Which of 16 crystals of space group P-43m has a shear modulus of 66 GPa, within 4 GPa? The shear modulus is calculated with PBEsol in VASP 6.6.1, one candidate at a time. The following table collects the volume per atom of the candidates from earlier calculations.

| candidate | volume per atom (Å³) |
|---|---|
| Na3CaYTe4 | 37.42 |
| NbV3Fe4Sb4 | 16.00 |
| Ga4PN3 | 13.33 |
| Be4Se3S | 16.21 |
| Ga3AlN4 | 11.14 |
| Nb4Co4SiGe3 | 14.81 |
| Li4ZnCd3As4 | 19.39 |
| Mg4Te3Se | 31.44 |
| SrLiIn3P4 | 25.83 |
| MgBe3Se4 | 19.10 |
| Ti4Ni3PtGe4 | 15.29 |
| Si3Ge5 | 21.61 |
| Mg3Ag2Se4 | 24.80 |
| AlIn3As4 | 26.75 |
| Cd4TeS3 | 26.97 |
| MgCd3S4 | 24.20 |

To choose among the candidates, we use what earlier results for crystals of space group P-43m show: a larger volume per atom mostly comes with a lower shear modulus. We begin with Nb4Co4SiGe3. Its shear modulus comes out as 108 GPa. Since the result lies above the target, we turn to a crystal with a larger volume per atom. This is MgCd3S4, at 24.20 Å³, and it gives 18 GPa. Joining the last two results by a straight line, the target falls at a volume per atom of roughly 19.19 Å³. Among those left, MgBe3Se4 with 19.10 Å³ is nearest, and its result is 34 GPa. Because this is too low, we try Ti4Ni3PtGe4, which has a smaller volume per atom (15.29 Å³), and obtain 81 GPa. A linear estimate through the last two results gives a volume per atom of about 16.51 Å³. Next is Be4Se3S, with 16.21 Å³, the closest among the remaining candidates. The result is 56 GPa. The result falls short, and the next choice is NbV3Fe4Sb4, whose volume per atom of 16.00 Å³ is smaller. It yields 65 GPa. With this result the search is complete, and this is the crystal that was looked for.